Strain along [110] under uniaxial stress required for a given density of TiNbN2 (P4/mmm)

For TiNbN2 (P4/mmm), the strain along [110] under uniaxial stress is sought at which the density equals 6.841 g/cm³ within 0.005 g/cm³. All runs use PBE in GPAW. Calculations are available only at the following settings: -1, -0.5, 0, +0.5 and +1 %.

The first run, at 0 %, gives 6.863 g/cm³.

It is known that stretching a crystal usually lowers its density. With the current value too high, the next run uses +1 % and yields 6.816 g/cm³.

Drawing a straight line through the two latest results puts the target near +0.47 %. At +0.5 %, the nearest setting, the result is 6.839 g/cm³.

With that, the result lies within the tolerance, and the search stops after three runs.